This memo tracks a search over 14 crystals of the CsCl type. Target band gap: 5.76 eV, within 0.20 eV. Runs use HSE06 in the unnamed plane-wave code, one crystal at a time.

For every candidate, the mean atomic mass is known in advance. It is given below.

```
candidate  mean atomic mass (u)
CaS                       36.07
LiF                       12.97
LiCl                      21.20
KBr                       59.50
LaN                       76.46
CsH                       66.96
SnTe                     123.16
NaI                       74.95
ZnCu                      64.46
AgBr                      93.89
PbSe                     143.09
RbCl                      60.46
BaS                       84.70
AgF                       63.43
```

The choice follows a trend seen in earlier results. For crystals of the CsCl type, those with a higher mean atomic mass mostly have a smaller band gap.

Run 1 is NaI. The band gap comes out at 3.24 eV.

Too low. We choose CaS, with a lower mean atomic mass of 36.07 u. It gives 2.25 eV.

CaS breaks the rule of thumb. Its result is further from the target, so the mean atomic mass alone is not enough. The search continues. Since the value is too low, I chose LiF, with a mean atomic mass of 12.97 u, which is lower. The result is 10.07 eV.

A linear estimate puts the target at about 25.70 u in mean atomic mass. The nearest candidate left is LiCl, with 21.20 u. Result: 5.70 eV.

That matches the target of 5.76 eV. This is the crystal sought.